Among 9 crystals that contain mercury, I look for one with a density of 6.7 g/cm³, allowing 0.1 g/cm³ either way. Each candidate is calculated separately with MACE-MPA-0+D3(BJ) in MACE.

I do not need to calculate the mean atomic mass. It is known for all candidates and listed here.

```
candidate,mean atomic mass (u)
ZnHgSe2 (P6_3mc),106
CdHg2Te3 (P3m1),149
Hg8Te6SeS (Pmm2),155
Hg2GeSnAsP3 (P1),95
Cd4Hg4TeSe4S3 (Imm2),112
Hg2TeSe (P-4m2),152
Cd4Hg4Te3Se4S (Imm2),124
Hg3TeS2 (C2),132
MgHg4Te5 (Imm2),146
```

I choose the next candidate using a trend from earlier results: in crystals that contain mercury, a higher mean atomic mass mostly comes with a higher density.

1. First I calculate Hg8Te6SeS, which gives 7.7 g/cm³.
2. Too high, so the next candidate should have a lower mean atomic mass. I pick Cd4Hg4Te3Se4S, with 124 u, which gives 6.6 g/cm³.

That matches the target of 6.7 g/cm³, and I stop after two runs.